## Net spin moment per atom of MnCoAs2 (Pmn2_1) as a function of pressure

Calculations with LDA in SIESTA 5.4.2 were run to find the pressure that brings the net spin moment per atom of MnCoAs2 (Pmn2_1) to 0.216 μB, within 0.005 μB. With PBE, the crystal structures had been relaxed prior to the calculations reported here. Runs are restricted to 0, 4, 8, 12 and 16 GPa, and no intermediate settings can be computed.

With the first setting, 8 GPa, the value is 0.238 μB. The result exceeds the target. To find which way to move, a second run is made at 4 GPa, with 0.259 μB. A straight line through the last two runs reaches the target at about 12.2 GPa. The nearest available setting is 12 GPa, which gives 0.217 μB. This lies within the tolerance, and the search ends here.

All runs described above are listed below in the order in which they were made.

```json
[
  {"pressure (GPa)": 8, "net moment per atom (μB)": 0.238},
  {"pressure (GPa)": 4, "net moment per atom (μB)": 0.259},
  {"pressure (GPa)": 12, "net moment per atom (μB)": 0.217}
]
```